Target: an elastic constant C13 of 34.3 GPa, within 1.0 GPa. Candidates: 8 crystals that contain magnesium. Method: PBE in GPAW 26.7.0, one candidate at a time. Below is the volume per atom for each candidate. These values come from earlier calculations.

| candidate | structure | volume per atom (Å³) |
|---|---|---|
| CaMg2Bi2 | P-3m1 | 30.676 |
| MgCd3 | P-6m2 | 22.188 |
| MgZnSeS | R3m | 23.328 |
| MgTiSe3 | R-3 | 22.570 |
| Mg2GeO4 | P-3m1 | 11.451 |
| MgGeN2 | P3m1 | 12.348 |
| MgSi3 | P-6m2 | 16.594 |
| MgCd3Se4 | P3m1 | 28.905 |

For crystals that contain magnesium, earlier results link the two properties. Those with a larger volume per atom mostly have a lower elastic constant C13. The next candidate is chosen on this basis. We start with CaMg2Bi2. It gives 19.1 GPa. Below the target, so we move to a smaller volume per atom. MgZnSeS has 23.328 Å³ and gives 33.8 GPa. This is the crystal the search looked for.